The question was which of 11 crystals of space group C2/m had a minimum direct gap of 1.509 eV, within 0.100 eV. It was answered by LDA (VWN) calculations in FLEUR, one candidate after another. The crystal structures had been relaxed with r2SCAN+D3(BJ) before these calculations. The mean atomic mass of every candidate was already known and is listed below.

| candidate | mean atomic mass (u) |
|---|---|
| YCl3 | 48.81 |
| PtSnS4 | 73.67 |
| ZrHf2Se2S4 | 81.60 |
| AlSe | 52.98 |
| GaSe | 74.35 |
| Sc6Te7Se2 | 88.06 |
| AlCl3 | 33.33 |
| BiI | 167.94 |
| Hg3Bi2S2Cl8 | 91.16 |
| Mo2SeS3 | 61.18 |
| Cd3Bi2S2Cl8 | 73.53 |

Among crystals of space group C2/m, a higher mean atomic mass mostly went with a smaller minimum direct gap in earlier results, and the search made use of this.

1. Sc6Te7Se2 was taken as the first candidate. Its minimum direct gap was 1.140 eV.
2. The result was below the target, and the next candidate was chosen with a lower mean atomic mass. This was ZrHf2Se2S4 (81.60 u), which gave 0.728 eV.
3. ZrHf2Se2S4 did not follow the rule of thumb, and its result lay further from the target. The mean atomic mass was thus not all that counted, and the search went on. To raise the value, a lower mean atomic mass was needed. Mo2SeS3, with a mean atomic mass of 61.18 u, came next and gave 1.449 eV.

The search ended here, since this crystal was the one being looked for.